Our target is a Fermi velocity of 7.186 ×10⁵ m/s for TiN (rock salt), with a tolerance of 0.007 ×10⁵ m/s. The setting we vary is the strain along [111] under uniaxial stress, and each run uses PBEsol in the unnamed plane-wave code. Only the settings -2, -1, 0, +1 and +2 % can be used for runs.

The search begins with a run at 0 %, which gives 7.307 ×10⁵ m/s. The value is too high. With only one run we cannot tell the direction, so we try +2 % next and get 7.182 ×10⁵ m/s. This meets the target within the tolerance, and the search is complete after two runs.